Determination of the strain along [11-20] under uniaxial stress at which WP (WC type) attains a target density

It was to be determined at which strain along [11-20] under uniaxial stress the density of WP (WC type) comes to 12.049 g/cm³ within 0.010 g/cm³. Calculations were performed with VASP 6.6.1 at the PBE level. Only the settings -2, -1, 0, +1 and +2 % can be used for the runs.

Initially, 0 % was used, and 12.169 g/cm³ was obtained.

A value that is too high has been obtained up to this point. Since stretching a crystal usually lowers its density, the setting +1 % is selected next, and the result is 12.111 g/cm³.

A straight line through the last two runs reaches the target at about +2.1 %. The nearest available setting, +2 %, was used next and gave 12.055 g/cm³.

This lies within the tolerance, and the search is ended.